## Step by step: choosing the biaxial strain in the (001) plane for a wanted density in Na2LiS3 (Amm2)

In this example we wanted to know at which biaxial strain in the (001) plane the density of Na2LiS3 (Amm2) reached 1.919 g/cm³, within 0.006 g/cm³. We answered this with SevenNet-l3i5 calculations in SevenNet. We restricted ourselves to -2, -1, 0, +1 and +2 %, because no calculations could be carried out at any other setting.

We began with a run at 0 %, which gave 1.950 g/cm³. At this point the value was too high. We knew that stretching a crystal usually lowers its density, so we chose +2 % as the next setting, on the side that this pointed to. It gave 1.895 g/cm³. From the last two points, a straight line gave about +1.1 % for the target. The nearest available setting was +1 %. It gave 1.922 g/cm³. That result fell within the tolerance of the target, and we ended the search after three runs.

The table below lists all the runs described above, in the order in which they were made.

| strain (%) | density (g/cm³) |
|---|---|
| 0 | 1.950 |
| 2 | 1.895 |
| 1 | 1.922 |